Goal: one of 13 crystals of space group R3m that contain tellurium with a density of states near the Fermi level of 0.84 states/eV per atom, within 0.01 states/eV per atom. Candidates are calculated singly with LDA in FLEUR. For the structures, I used the result of a relaxation with rev-vdW-DF2 done before these runs.

For every candidate, the mean atomic mass is known in advance and given below.

| candidate | mean atomic mass (u) |
|---|---|
| SnPbTe3 | 141.7 |
| ReTe2 | 147.1 |
| GaGe2SbTe5 | 108.3 |
| Ga2TeSe2 | 85.0 |
| SnPbTeSe2 | 122.3 |
| LiGaTe2 | 83.0 |
| MnNiTe2 | 92.2 |
| ScInGeTe4 | 106.1 |
| GeSnPbTe4 | 129.8 |
| TiPbTe3 | 127.6 |
| In2PbTe2S2 | 108.0 |
| CdSiTe2Se | 94.9 |
| AgInTe2 | 119.5 |

Earlier results for crystals of space group R3m that contain tellurium show that those with a higher mean atomic mass mostly have a higher density of states near the Fermi level. I use this to choose the next candidate. The search begins with SnPbTe3. Its density of states near the Fermi level is 0.55 states/eV per atom. Too low, so I move to a higher mean atomic mass and pick ReTe2 (147.1 u). The result is 0.84 states/eV per atom. The search ends with ReTe2, which gives 0.84 states/eV per atom. I needed two runs.